Search among crystals that contain sulfur for a given cohesive energy

One candidate at a time, the cohesive energy of 11 crystals that contain sulfur is calculated with AFQMC in the unnamed plane-wave code until one lies within 0.020 eV/atom of 3.712 eV/atom. Structures used here come from an earlier relaxation with HSE06.

The following table gives the mean atomic mass of each candidate, which is already known.

| candidate | mean atomic mass (u) |
|---|---|
| AgGaS2 (P3m1) | 60.4 |
| GaCuS2 (R-3m) | 49.3 |
| MgGeS3 (R-3) | 38.6 |
| CaCu2S2 (P-3m1) | 46.3 |
| MgS (wurtzite) | 28.2 |
| AlAgS2 (P3m1) | 49.7 |
| MgS (zinc blende) | 28.2 |
| AgBS2 (I-42d) | 45.7 |
| MgCdS2 (P-4m2) | 50.2 |
| MgZnS2 (P3m1) | 38.5 |
| LiBS2 (I-42d) | 20.5 |

The choice draws on earlier results for crystals that contain sulfur: those with a higher mean atomic mass mostly show a lower cohesive energy. First in line is AgBS2, whose cohesive energy is 4.096 eV/atom. The value lies above the target, so the search turns to a higher mean atomic mass and takes AgGaS2, at 60.4 u. This gives 3.483 eV/atom. A straight line through the last two results puts the target at a mean atomic mass of about 54.9 u. Of those left, MgCdS2 comes nearest (50.2 u), and it gives 3.403 eV/atom. The result for MgCdS2 moved away from the target, against the rule of thumb, so the mean atomic mass is not all that counts. The search continues. With the result too low, GaCuS2 is chosen for its lower mean atomic mass of 49.3 u. It yields 3.699 eV/atom. This crystal is the one the search was looking for, found after four runs.